We want the pressure at which KYMgN2 (P-4m2) has a volume per atom of 21.1 Å³, to within 0.1 Å³. The runs below use MACE-MPA-0 in MACE. Keep in mind that the calculations are available at 0, 1, 2, 3 and 4 GPa and at no other settings.

At 2 GPa, the result is 20.3 Å³.

At this point the result is too low. It is known that pressure lowers the volume per atom. Following that, the next run uses 1 GPa, and the value there is 20.6 Å³.

Drawing a straight line through the last two results, the target falls at about −0.7 GPa. The nearest setting we can use is 0 GPa. It gives 21.1 Å³.

This falls inside the tolerance, so no further runs are needed. In total the search took three runs.